The aim is to find the strain along [001] under uniaxial stress at which the volume per atom of Be12Pt (I4/mmm) reaches 8.496 Å³, to within 0.008 Å³. The volume per atom is calculated with PBE in VASP. Calculations are available only at the following settings: 0, +0.75, +1.5 and +2.25 %.

A first calculation at 0 % gives 8.449 Å³. The next run uses +0.75 % and gives 8.501 Å³. This choice follows from the value so far being too low, since stretching a crystal usually gives it more volume. The result agrees with the target of 8.496 Å³ within the tolerance, so the search stops here. Between the runs, interpolation puts exactly 8.496 Å³ at about +0.678 %.